To find the thickness of a film with (11-20) faces at which AlN (wurtzite) has an electron affinity of 3.069 eV (within 0.010 eV), I ran a series of PBEsol calculations in VASP. The crystal structures had been relaxed with PBE before these calculations. It should be said that the calculations are restricted to 6.3, 7.8, 9.4 and 11 Å.

At 11 Å, the calculation gives 2.937 eV.
Since the starting point was an extreme setting and the result was too low, the search can only move in one direction. The next candidate is 9.4 Å, and it yields 2.993 eV.
The last step went the right way but not far enough, so the next run was at 7.8 Å, further on. It gave 3.075 eV.
The result is within the tolerance, which ends the search after three runs.